For MoSnSe2S2 (P3m1), we look for the biaxial strain in the (0001) plane that brings the mean nearest-neighbour distance to 2.5603 Å, to within 0.0010 Å, using PBE+D3(BJ) calculations in VASP. The available settings are limited to -0.8, 0, +0.8 and +1.6 %.

At +1.6 %, the first result is 2.5670 Å. The value so far is too high. Since stretching a crystal usually moves its atoms apart, the next run uses 0 %, which gives 2.5535 Å. A linear estimate from the last two runs points to about +0.81 %. The closest setting we can use is +0.8 %, and it gives 2.5602 Å. Close enough to 2.5603 Å, so no further runs are needed.